For 10 crystals that contain zirconium, the task is to find one whose maximum zone-centre phonon frequency without LO shift equals 572.09 cm⁻¹ within 10.00 cm⁻¹, by calculating the maximum zone-centre phonon frequency without LO shift of single candidates in the unnamed plane-wave code with PBEsol. The table below lists the mean nearest-neighbour distance of the candidates, as determined in earlier calculations.

| candidate | mean nearest-neighbour distance (Å) |
|---|---|
| ZrFe2 (cubic Laves) | 2.588 |
| ZrSn3C4 (P-43m) | 2.182 |
| MgZrTa2O8 (P2) | 1.953 |
| ZrNbN2 (P-6m2) | 2.215 |
| Zr2Nb4C3 (P-3m1) | 2.204 |
| ZrW2N3 (I4/mmm) | 2.131 |
| ZrHfTi2O8 (Cm) | 1.905 |
| Zr2C (R-3m) | 2.280 |
| ZrTa2C3 (P-3m1) | 2.239 |
| Zr3N2O3 (Cmcm) | 2.097 |

The choice of candidates is guided by earlier results for crystals that contain zirconium, in which a larger mean nearest-neighbour distance mostly goes with a lower maximum zone-centre phonon frequency without LO shift.

The search begins with ZrHfTi2O8, giving 849.23 cm⁻¹.

Since the value was above the target, Zr2C was tried next, with a larger mean nearest-neighbour distance of 2.280 Å. The result was 575.01 cm⁻¹.

This crystal reproduces 572.09 cm⁻¹ within the tolerance and is therefore the one that was looked for.